Which of the crystals of three elements has the wanted static permittivity?

Exercise: which of 12 crystals of three elements has a static permittivity of 27.34, within 2.00? The static permittivity is calculated with PBEsol in Quantum ESPRESSO 7.5, one candidate at a time.

From earlier calculations, each candidate has a known minimum direct gap. The table gives them.

```
candidate              minimum direct gap (eV)
LiNbF6 (R-3)                              5.44
LaSO (Cmce)                               1.92
BAsO4 (I-4)                               4.86
Be2CdN2 (P-3m1)                           1.62
Zn3BeS4 (P3m1)                            2.55
YGaN2 (R-3m)                              1.91
V2ZnO6 (C2/m)                             2.24
MgBe2N2 (P-3m1)                           5.06
Sr2OsH6 (Fm-3m)                           2.43
GaAlN2 (P4/mmm)                           2.20
TiIrSb (half-Heusler)                     1.73
Sc2GaN3 (P-3m1)                           1.95
```

To choose, we look at earlier results for crystals of three elements. There, a lower static permittivity mostly goes with a larger minimum direct gap.

1. Start with LaSO. Its static permittivity is 15.35.
2. The value falls short of the target. Next is Be2CdN2, with a smaller minimum direct gap, namely 1.62 eV. The calculation gives 27.99.

The search ends here, since this crystal is the one we looked for.